### Finding the biaxial strain in the (0001) plane at which W4MoN5 (P-6m2) reaches the wanted in-plane stress

You want to know what biaxial strain in the (0001) plane brings the in-plane stress of W4MoN5 (P-6m2) to 7.044 GPa, give or take 1.000 GPa. I find out with LAK in VASP. I can run the calculations at -2, -1, +1 and +2 % and at no other settings.

Starting at +2 %, I get a value of 12.198 GPa. The value so far is too high. Since more stretching needs more tensile stress, I move to -1 %, which gives -6.890 GPa.

From the last two runs, a linear estimate gives about +1.2 %. The nearest available setting is +1 %, and there I get 6.519 GPa. It falls within the tolerance, which ends the search after three runs.